Suppose we need the band gap of AlB3N4 (Imm2) to be 2.378 eV, to within 0.020 eV. At which pressure does that happen? Calculations with rev-vdW-DF2 in VASP 6.6.1 can tell us. Before these calculations, the crystal structures had been relaxed with r2SCAN+D3(BJ). Before you choose, check which settings are available. The calculations exist only for 0, 1, 2 and 4 GPa.

Starting at 1 GPa, the result is 2.259 eV. That is too low. With only one run, we do not yet know which way to go, so a second run is made at 0 GPa. It gives 2.388 eV. That is within the tolerance of the target, so the search is finished. To hit 2.378 eV exactly, interpolation between the runs points to a setting of about 0.08 GPa.